The question is at which biaxial strain in the (11-20) plane the volume per atom of AlPO4 (P3_121) reaches 13.56 Å³, within 0.03 Å³. It is answered by calculations with PBE in Quantum ESPRESSO. At settings other than -2.4, -1.6, -0.8 and 0 %, no runs could be done.

At 0 %, the first calculation yields 13.74 Å³. It is known that stretching a crystal usually gives it more volume. With the current value too high, the search therefore moves to −0.8 %, where the result is 13.55 Å³. This result is close enough to the target of 13.56 Å³, so the search stops here, after two runs in total. The interpolated setting for exactly 13.56 Å³ is about −0.758 %.